# Screening crystals that contain niobium for a chosen density of states near the Fermi level

Among 13 crystals that contain niobium, I searched for one with a density of states near the Fermi level within 0.05 states/eV per atom of 0.63 states/eV per atom, calculating the candidates one at a time with PBE in GPAW 26.7.0. Before the calculations, the crystal structures had been relaxed with PBEsol.

For all candidates, the mean atomic mass was known beforehand. It is listed here.

| candidate | mean atomic mass (u) |
|---|---|
| Nb3Sn (Pm-3n) | 99.36 |
| TiNbSi2C4 (P3m1) | 30.62 |
| NbAl2Ni (I-4m2) | 51.39 |
| Nb2CN (P-6m2) | 52.96 |
| TiNbAl3NiRu4 (Amm2) | 68.47 |
| NbGaGeC (P3m1) | 61.82 |
| NbTeO (Pmn2_1) | 78.83 |
| HfNb3Si4 (Pmmm) | 71.19 |
| NbCo2 (cubic Laves) | 70.26 |
| Sr2NbRuO6 (C2/m) | 46.52 |
| ScNbGe4 (F222) | 71.40 |
| BaNb2SnO6 (P4/mmm) | 53.78 |
| Sc2TaNbAg4 (Pmm2) | 99.41 |

Among crystals that contain niobium, earlier results show that those with a higher mean atomic mass mostly have a higher density of states near the Fermi level. I used this to guide the choice.

I started with ScNbGe4, which gives 0.35 states/eV per atom.

That is too low, so I turned next to a crystal with a higher mean atomic mass: NbTeO, whose mean atomic mass is 78.83 u. It gives 0.64 states/eV per atom.

This is the crystal sought, with a value that matches 0.63 states/eV per atom within the tolerance.